# Finding the pressure at which W2MoSi6 (C222) attains a chosen mean nearest-neighbour distance

The aim here is to find at which pressure the mean nearest-neighbour distance of W2MoSi6 (C222) comes to 2.5219 Å, within 0.0020 Å. I answer this with PBEsol calculations in VASP 6.6.1. Calculations can be carried out only at the following settings: 0, 4, 8, 12 and 16 GPa.

The initial calculation at 0 GPa resulted in 2.5558 Å.

The value obtained so far was too high. Since pressure usually brings the atoms closer together, I chose 4 GPa as the next setting, which gave 2.5419 Å.

A linear estimate from the last two runs places the target near 9.8 GPa. I therefore ran at 8 GPa, the closest setting available, and obtained 2.5295 Å.

From a linear estimate through the last two points, the target should lie at roughly 10.5 GPa. I chose 12 GPa as the nearest available setting, which gave 2.5177 Å.

For the adjacent settings 8 GPa and 12 GPa, the results enclose 2.5219 Å but remain outside the tolerance. I found the closest agreement for 12 GPa, with 2.5177 Å. Linear interpolation between 8 GPa and 12 GPa suggests that the target corresponds to about 10.6 GPa.

The runs discussed so far are summarised below, in the order in which I made them.

| pressure (GPa) | mean nearest-neighbour distance (Å) |
|---|---|
| 0 | 2.5558 |
| 4 | 2.5419 |
| 8 | 2.5295 |
| 12 | 2.5177 |